Matching a target maximum zone-centre phonon frequency without LO shift among crystals of space group P4/mmm

The aim was to find which of 10 crystals of space group P4/mmm had a maximum zone-centre phonon frequency without LO shift of 417.4 cm⁻¹, within 20.0 cm⁻¹. The maximum zone-centre phonon frequency without LO shift was calculated with SevenNet-0 in SevenNet, one candidate at a time.

The table below gave the known mean atomic mass of each candidate.

| candidate | mean atomic mass (u) |
|---|---|
| CoWSi4 | 59 |
| Sr2SbF | 79 |
| Sr2RuSnO6 | 49 |
| SrSc2ZrO6 | 36 |
| BaLaNi2O6 | 49 |
| BaCaNb2O6 | 46 |
| EuNb2O6 | 48 |
| ScTaPb2O6 | 74 |
| CaSc2HfO6 | 40 |
| Ba2SrHf3O9 | 69 |

For crystals of space group P4/mmm, earlier results showed that the maximum zone-centre phonon frequency without LO shift was mostly lower where the mean atomic mass was higher. The search made use of this.

The first candidate, SrSc2ZrO6, gave a maximum zone-centre phonon frequency without LO shift of 795.3 cm⁻¹. This was too high, so a crystal with a higher mean atomic mass came next: CoWSi4, with 59 u. It gave 396.2 cm⁻¹. Since the value was below the target, the search moved to a lower mean atomic mass with BaLaNi2O6, at 49 u, which gave 418.4 cm⁻¹. With this result, the crystal that had been sought was found after three runs.